Using PBE in GPAW with local orbitals, we calculate the minimum direct gap of 10 crystals that contain carbon one by one until we find a minimum direct gap of 2.69 eV within 0.10 eV. As a guide we use the mean atomic mass, known for all candidates and listed below.

```
candidate	mean atomic mass (u)
TiSiCO6 (P2)	20.44
GeTe4C (C2)	99.17
SiGeCO6 (P2)	23.19
SnC (zinc blende)	65.36
GeSiC2 (P3m1)	31.18
SiC (P3m1)	20.05
NaLiC2 (Imm2)	13.49
Si2CO6 (C2)	18.24
SiSnCO6 (P2)	28.31
BaB2C6 (Amm2)	25.67
```

For crystals that contain carbon, earlier results suggest a simple rule: a higher mean atomic mass usually means a smaller minimum direct gap. We let this rule steer the search.

The first calculation, for SiGeCO6, gives 4.20 eV. The value exceeds the target, so SiSnCO6, with a higher mean atomic mass of 28.31 u, comes next and gives 2.64 eV. This crystal matches the target of 2.69 eV, and the search ends after two runs.